This entry searches 8 films that contain fluorine for one with an electron affinity of 5.768 eV, allowing 0.200 eV. I calculate candidates in turn with r2SCAN, using GPAW 26.7.0. Structural relaxation was done beforehand with PBEsol. Earlier calculations provide the band gap for all candidates, listed here.

```
candidate       crystal structure                              film  band gap (eV)
Si4F(111)                       –  13 Å, H-capped, F at the surface           1.02
Li2HfF6(10-10)              P-31m                             8.6 Å           8.42
K2AgF3(110)                     –           11 Å, Ag at the surface           2.47
Sn2IF3(110)                  Cmcm                             8.1 Å           3.14
K2NaF3(110)                     –           11 Å, Na at the surface           5.49
ZnCdF4(100)                  Cmmm                            13.9 Å           3.14
Cs2PdF6(110)                Fm-3m                             9.5 Å           2.56
PbF2(111)                fluorite                             3.4 Å           3.89
```

For films that contain fluorine, those whose band gap is larger have mostly had an electron affinity that is smaller, according to earlier results. That guides which candidate comes next.

1. First candidate: K2NaF3(110), with an electron affinity of 1.137 eV.
2. The result is below the target. I turn to a crystal with a smaller band gap, Si4F(111) (1.02 eV), which gives 5.722 eV.

That matches the target of 5.768 eV, and the search stops after two runs.